For Si3Ge3N8 (Pm), the band gap should reach 3.27 eV, give or take 0.01 eV. The setting varied is the biaxial strain in the (100) plane, and each run uses PBEsol in Quantum ESPRESSO. Runs are available only at the following settings: -1.5, -1, -0.5 and 0 %.

A first run at -1.5 % yields 3.42 eV.

Since the first value, taken at one end of the available settings, was too high, the remaining candidates all lie on a single side. Next comes -0.5 %, and it gives 3.34 eV.

A linear estimate from the last two runs points to about +0.37 %. The run is made at 0 %, the nearest available setting, and yields 3.27 eV.

This meets the target: 0 %, with 3.27 eV.